For Al2Ru (Fddd), the biaxial strain in the (001) plane is changed until the volume per atom comes to 13.34 Å³, within 0.03 Å³. Method: PBEsol. Program: ABINIT. Runs are available only at -3, -2, -1 and 0 %.

Starting at -1 % gives 13.56 Å³. The value is too high, and stretching a crystal usually gives it more volume. So -3 % comes next. It gives 13.15 Å³. A straight line through the last two runs reaches the target at about -2.1 %. The nearest setting available is -2 %. It gives 13.35 Å³. This meets the target of 13.34 Å³. No further runs.